Calculations with SevenNet-l3i5 in SevenNet were used to determine at which biaxial strain in the (001) plane the mean nearest-neighbour distance of HfV2MoN4 (P2/m) comes to 2.1185 Å, within 0.0010 Å. Runs are available at -2.4, -1.6, -0.8 and 0 % and at no other settings, which means the setting in question can only be one of these.

Starting at -1.6 %, the calculation gives 2.1252 Å. It is known that stretching a crystal usually moves its atoms apart. With the current value too high, this pointed the search toward -2.4 %, and the run there gave 2.1180 Å. Since the value is within the tolerance, the search ends at this run, having used two runs in total.